Our target is a lattice parameter a of 7.807 Å for CaLaTi2O6 (Fm-3m), with a tolerance of 0.004 Å. The quantity to vary is the pressure. Calculations are done with PBE in CP2K. Only the settings 0, 1.5, 3, 4.5 and 6 GPa are available for the calculations.

Start with a run at 0 GPa. This gives 7.851 Å. The value so far is too high. We know that pressure usually shortens the lattice parameters. This tells us which side to search. The next setting is 1.5 GPa, and it gives 7.830 Å. A straight line through the last two runs reaches the target at about 3.1 GPa. The nearest available setting is 3 GPa. It gives 7.809 Å. That is close enough to 7.807 Å. No further run is needed.